Among 16 crystals that contain nickel, the search is for a crystal with a Fermi velocity of 1.8 ×10⁵ m/s, allowing 0.2 ×10⁵ m/s. Each candidate's Fermi velocity is computed in turn with vdW-DF-C09 in SIESTA. The following table gives the volume per atom for every candidate, taken from earlier calculations.

```
candidate	structure	volume per atom (Å³)
Ni2Pt	Immm	12.18
Fe2Ni	antifluorite	13.13
InNi2Sn	Heusler	15.39
TiGaNi2	Heusler	12.44
NiSi2	fluorite	13.32
TiInNi2	Heusler	13.87
ZnNiAu2	P4/mmm	14.58
NiAuBi2	P-3m1	22.43
NiPdBi2	P-3m1	21.01
FeNi3	Cu3Au type	10.65
Co2NiCu	Pmm2	10.67
NiRuBi2	P-3m1	20.19
NiCu	Cmmm	10.87
Hf2Ni	antifluorite	19.18
Ni3Si	Cu3Au type	10.44
NiPt3	Cu3Au type	14.03
```

Among crystals that contain nickel, previous calculations indicate that a larger volume per atom usually goes with a higher Fermi velocity. This trend informs which candidate to examine next. Calculated first, NiRuBi2 has a Fermi velocity of 4.9 ×10⁵ m/s. The result exceeds the target, and the search turns to a smaller volume per atom. The choice is TiInNi2, at 13.87 Å³, which yields 2.9 ×10⁵ m/s. With the value above the target, Ni2Pt is chosen for its smaller volume per atom of 12.18 Å³. Its result is 2.7 ×10⁵ m/s. Too high, then. Moving to a smaller volume per atom leads to Ni3Si (10.44 Å³), for which the calculation returns 1.7 ×10⁵ m/s. That matches the target of 1.8 ×10⁵ m/s, so this crystal is the one being looked for.